This memo describes a search for the biaxial strain in the (0001) plane at which Al2O3 (R-3c) has an in-plane stress of 15.299 GPa, with a tolerance of 2.000 GPa. The calculations use PBE in VASP. Only the following settings can be evaluated: -3, -1.5, +1.5 and +3 %.

The first run, at -1.5 %, gives -8.659 GPa.

With the result too low, the next setting is chosen on the side indicated by physics: more stretching needs more tensile stress. The run at +3 % returns 14.838 GPa.

This is within the tolerance of the target, and the search ends.